## Strain along [010] under uniaxial stress needed for a chosen band gap in BaSrHfSnO6 (Pmmm)

Goal: find the strain along [010] under uniaxial stress that gives BaSrHfSnO6 (Pmmm) a band gap of 5.287 eV, to within 0.010 eV. Each run is an HSE06@PBE calculation in GPAW 26.7.0. Geometries were taken from an earlier relaxation with r2SCAN. Calculations exist for -1.6, -0.8, 0, +0.8 and +1.6 % and for no other settings.

A first calculation at +1.6 % returns 5.152 eV. After a first run at the end of the range that came out too low, only one direction is left. 0 % gives 5.290 eV. That is close enough to 5.287 eV. The search stops after two runs. For exactly 5.287 eV, interpolation gives about +0.035 %.